Which of the crystals that contain chlorine has the wanted formation energy

Which of 10 crystals that contain chlorine has a formation energy of −0.51 eV/atom, within 0.06 eV/atom? The formation energy is calculated for one candidate at a time with PET-OMat-S in UPET 0.3.1. The following table gives the mean nearest-neighbour distance of the candidates, taken from earlier calculations.

| candidate | mean nearest-neighbour distance (Å) |
|---|---|
| CsZrCl3 (P6_3/mmc) | 2.8710 |
| Mg4Cd2P2ICl5 (I4/mmm) | 2.6057 |
| Cu2NCl (C2) | 2.0503 |
| Sr2Zr2Bi3Cl3 (Amm2) | 2.8760 |
| Ag3BrCl2 (P-6m2) | 2.8300 |
| Rb3BrCl2 (P-3m1) | 3.4778 |
| Ag3AuCl4 (I4/mmm) | 2.7369 |
| ScTaP2Cl2 (R-3m) | 2.5595 |
| YTaP2Cl2 (R-3m) | 2.5935 |
| Cs2CdPbBr5Cl (P4/mmm) | 3.0650 |

Earlier results for crystals that contain chlorine show that those with a larger mean nearest-neighbour distance mostly have a lower formation energy. This rule guides the choice of the next candidate. Starting with CsZrCl3, we obtain −1.87 eV/atom. The result is below the target. The next choice is a crystal with a smaller mean nearest-neighbour distance: Cu2NCl, at 2.0503 Å. It gives 0.25 eV/atom. This is too high, so the next candidate should have a larger mean nearest-neighbour distance. We take ScTaP2Cl2, whose mean nearest-neighbour distance is 2.5595 Å. It gives −0.54 eV/atom. No further crystals need to be checked, because this result is within the tolerance. This crystal is the one that was looked for.